Using PBE in the unnamed plane-wave code, we search for the pressure at which the density of Hg3S2Cl2 (I2_13) equals 6.3 g/cm³ within 0.1 g/cm³. Only the settings 0, 1, 2 and 4 GPa are available for runs.

The first run, at 1 GPa, gives 6.5 g/cm³.

So far the result is too high, and pressure raises the density. The search therefore moves to 0 GPa, giving 6.3 g/cm³.

This is within tolerance of the target, so the search ends.